**Screening crystals that contain sodium for a target band gap**

Here we look for a crystal among 10 crystals that contain sodium with a band gap of 0.948 eV, within 0.200 eV, calculating the band gap with rev-vdW-DF2 in CP2K 2026.2 candidate by candidate. The table below lists the formation energy of each candidate, taken from earlier calculations.

| candidate | structure | formation energy (eV/atom) |
|---|---|---|
| NaInF4 | R-3m | −2.6323 |
| NaSrSb | P-62m | −0.8683 |
| NaSrAs | P-62m | −0.8913 |
| NaInBr4 | R-3m | −1.1343 |
| Na3N | ReO3 type | 0.1678 |
| Na6BrCl5 | Cmmm | −1.9858 |
| NaCu3Ru2S6 | C2/m | −0.3647 |
| Na2PtF6 | P-3m1 | −2.0693 |
| NaBr | rock salt | −1.7725 |
| CsRbNaScF6 | P4_2/mmc | −3.4286 |

As a guide, earlier results show that crystals that contain sodium with a higher formation energy mostly have a smaller band gap. The first crystal calculated is NaBr. Its band gap is 4.039 eV. That is too high, so the next candidate has a higher formation energy: NaSrSb, with −0.8683 eV/atom. It gives 0.951 eV. So this is the crystal in question, and the search stops after two runs.